## Which strain along [001] under uniaxial stress gives Si3Ge (Cm) the wanted volume per atom

Problem: at which strain along [001] under uniaxial stress does the volume per atom of Si3Ge (Cm) reach 22.564 Å³, within 0.020 Å³? I answer this with Tersoff calculations in LAMMPS. Only the following settings can be computed: -2, -1, 0, +1 and +2 %.

The first run, at 0 %, gives 22.680 Å³. With the value too high, I use the fact that stretching a crystal usually gives it more volume and pick −2 % next. This gives 22.457 Å³.

The straight line through the last two runs crosses the target at about −1.0 %. I therefore calculate at −1 %, the nearest setting, which yields 22.570 Å³. This is within the tolerance, so the search ends here after three runs.